To identify which of 10 films with (110) faces reaches an ionisation energy of 5.0 eV within 0.1 eV, the ionisation energy is calculated candidate by candidate with revTPSS as implemented in VASP 6.6.1. Prior to these calculations, the structures were relaxed with r2SCAN. As a starting point, the band gap of each candidate, as determined in earlier calculations, is shown below.

| candidate | crystal structure | film | band gap (eV) |
|---|---|---|---|
| InAs(110) | zinc blende | 6.5 Å | 0.46 |
| Al7Sb2As5(110) | – | 14 Å, Sb at the surface | 0.35 |
| TaRhO4(110) | I4_1md | 4.7 Å | 1.04 |
| LiSi2N3(110) | Cmc2_1 | 9.2 Å | 3.76 |
| InSb(110) | zinc blende | 9.3 Å | 0.81 |
| AlAs(110) | – | 14 Å, As at the surface | 0.90 |
| Li2SiO3(110) | Cmc2_1 | 9.3 Å | 4.52 |
| Al7As5P2(110) | – | 14 Å, P at the surface | 0.87 |
| CdGeAs2(110) | I-42d | 8.4 Å | 0.68 |
| HfSnO4(110) | I4_1md | 9.7 Å | 2.58 |

The choice of candidates was guided by earlier results for films with (110) faces, according to which those with a larger band gap mostly show a higher ionisation energy.

A value of 7.2 eV is found for the first candidate, TaRhO4(110).

The result lies above the target. Accordingly, InAs(110), whose band gap of 0.46 eV is smaller, is calculated next and gives 4.9 eV.

This crystal is therefore the one that was sought, and the search was concluded after two runs.